Determination of the biaxial strain in the (010) plane at which NaHO (Pbcm) attains a target band gap

Calculations with PBE in VASP were used to establish the biaxial strain in the (010) plane at which NaHO (Pbcm) attained a band gap of 3.372 eV, with a tolerance of 0.008 eV. These calculations were performed on structures previously relaxed with PBEsol. The grid of settings comprised -0.75, 0, +0.75 and +1.5 % only.

The search began at 0 %, where the value was 3.466 eV.

As the first result lay above the target and its dependence on the setting was not yet known, the next run was made at +1.5 %. This gave 3.369 eV. This was within the tolerance, and the search ended.